The question was at which biaxial strain in the (10-10) plane the volume per atom of Al2Ga6TeSe7 (P3m1) reaches 25.278 Å³, within 0.040 Å³. We answered it with r2SCAN+D3(BJ) calculations in VASP. Only the settings -1, -0.5, 0, +0.5 and +1 % were available for the runs.

We started at -1 %, which gave 24.872 Å³. Because stretching a crystal usually gives it more volume and the last result was too low, the next setting followed directly: -0.5 %. Its run gave 25.076 Å³. A linear estimate from the last two runs gave about 0.00 %. At 0 %, the nearest available setting, the result was 25.276 Å³. The value was within the tolerance, so we stopped after three runs.